Search over share of Mn replaced by Fe for a wanted lattice parameter b in Mn3Co2Ni7 (P2/m)

Runs with MACE-MPA-0 in MACE 0.3.16 are to find the share of Mn replaced by Fe at which the lattice parameter b of Mn3Co2Ni7 (P2/m) is 3.530 Å, within 0.002 Å. Settings other than 0, 33.3, 66.7 and 100 % cannot be run.

Beginning at 33.3 %: 3.570 Å. The result is too high. To find the direction, a run at 0 % follows: 3.571 Å. The step went the wrong way, so next is 66.7 % on the other side: 3.554 Å.

Still short of the target. Continuing to 100 % gives 3.529 Å. That meets the target of 3.530 Å within tolerance after four runs. Search complete. For exactly 3.530 Å, interpolation between runs gives about 98.7 %.